### Finding the right biaxial strain in the (001) plane for a chosen volume per atom in AsTe (rock salt)

At which biaxial strain in the (001) plane does the volume per atom of AsTe (rock salt) reach 26.147 Å³, within 0.050 Å³? Calculations with SevenNet-l3i5 in SevenNet can answer this. Runs were possible at a fixed set of settings only. These were -1, -0.5, 0, +0.5 and +1 %.

At +0.5 %, the calculation gives 26.384 Å³. The current value is too high. Here the physics helps, since stretching a crystal usually gives it more volume. The next setting is therefore -0.5 %. It gives 25.931 Å³. A linear estimate from the last two results points to about -0.02 %. We run the closest setting, 0 %, and get 26.155 Å³. That is within the tolerance, and the search ends.